**A crystal with the target Debye temperature among crystals that contain yttrium**

This section describes how I searched 15 crystals that contain yttrium for a Debye temperature of 366.59 K (within 20.00 K), computing the Debye temperature for each candidate in turn with PET-OMAD-S in UPET. The table below gives the mean nearest-neighbour distance of every candidate, taken from earlier calculations.

```
candidate	structure	mean nearest-neighbour distance (Å)
YRh3B	Pm-3m	2.24
YScIn2N4	Pm	2.30
Y3Mg3CuAg2	Amm2	2.83
Y2Sc2InN5	C2/m	2.27
YNb2V4Sn6	C222	2.81
YAgSb2	P4/nmm	2.97
LaYRu6B4	P6/mmm	2.31
YAlN2	Ima2	2.00
YSc2GaN4	I4/mmm	2.17
YAl2InN4	C2/m	2.12
YInAg2	Heusler	2.98
YScN2	Pmmn	2.28
YAgSn	P-62m	2.91
Y2Sc2InN5	R3m	2.32
YTaO4	P2/c	1.97
```

Earlier results for crystals that contain yttrium show that those with a larger mean nearest-neighbour distance mostly have a lower Debye temperature. I used this to guide the choice of the next candidate. The Debye temperature of Y3Mg3CuAg2, the first candidate, is 236.02 K. The value is below the target. Moving to a smaller mean nearest-neighbour distance, I calculated Y2Sc2InN5 (R3m), whose mean nearest-neighbour distance is 2.32 Å, and found 613.55 K. To bring the result down, I turned to YNb2V4Sn6, which has a larger mean nearest-neighbour distance of 2.81 Å. Its result is 384.73 K. This crystal is therefore the one I was looking for.